Out of 12 films with (001) faces, the search looks for one with a surface energy of 0.346 J/m² ± 0.070 J/m². Each candidate is calculated in turn with PBEsol in VASP 6.6.1. The mean nearest-neighbour distance of each candidate is known from earlier calculations and is listed below.

| candidate | crystal structure | film | mean nearest-neighbour distance (Å) |
|---|---|---|---|
| Ni3Sn2Sb2(001) | C2/m | 5.1 Å | 2.520 |
| Ir2SbAsS2(001) | P2_1 | 5.9 Å | 2.351 |
| PbTe(001) | rock salt | 9.7 Å | 3.131 |
| HfSnO4(001) | P2_1/c | 10.7 Å | 2.009 |
| NiPt2Te3(001) | C2/m | 7.6 Å | 2.477 |
| MgTa2O6(001) | P4_2/mnm | 9.2 Å | 1.888 |
| MnO2(001) | rutile | 7.1 Å | 1.795 |
| Hf2Ti3N5(001) | Immm | 15.3 Å | 2.120 |
| MgGeO2(001) | Pnma | 5.0 Å | 1.884 |
| Ni2Pt(001) | P2/m | 6.3 Å | 2.495 |
| Li(001) | fcc | 4.3 Å | 3.036 |
| GeO2(001) | rutile | 11.6 Å | 1.836 |

The choice of candidate is guided by earlier results for films with (001) faces: where the mean nearest-neighbour distance is larger, the surface energy is mostly lower. For GeO2(001), the first crystal calculated, the surface energy is 2.183 J/m². To bring the result down, a crystal with a larger mean nearest-neighbour distance is chosen, namely Li(001) at 3.036 Å, and it yields 0.520 J/m². On a straight line through the last two points, the target corresponds to a mean nearest-neighbour distance of approximately 3.162 Å. The nearest remaining crystal, PbTe(001) (3.131 Å), gives 0.268 J/m². After three runs, the search is complete and has not found the wanted crystal. The interval from 3.036 Å to 3.131 Å is where its mean nearest-neighbour distance is expected to lie, judging by the results so far and the search rule, yet no remaining candidate falls inside it. The value closest to the aim of 0.346 J/m² was 0.268 J/m², obtained for PbTe(001).